### Search for a given minimum direct gap among crystals of space group R3m

For 10 crystals of space group R3m, the minimum direct gap is calculated successively with r2SCAN in GPAW until one is found with a value of 1.18 eV, within 0.06 eV. Structural relaxation preceded these calculations and was performed with PBEsol.

The table below gives the mean atomic mass, known in advance, for every candidate.

```
candidate   mean atomic mass (u)
GaAlP2                     39.66
Zr2AuRhSn2                119.96
GaAlAs2                    61.64
ZnAlPS                     38.85
AlAgS2                     49.74
GaAlN2                     31.18
Zn2PI                      72.16
TiSiC2                     24.99
GaAlSb2                    85.06
NaPTeSe                    65.13
```

Earlier results for crystals of space group R3m show that those with a higher mean atomic mass mostly have a smaller minimum direct gap, and this tendency guides the choice of candidates. The first candidate is GaAlSb2, and its minimum direct gap comes out at 0.71 eV. Because this value is below the target, the next calculation concerns NaPTeSe, whose mean atomic mass is lower, at 65.13 u. It returns 1.21 eV. This crystal thus satisfies the condition of the search, which ends here.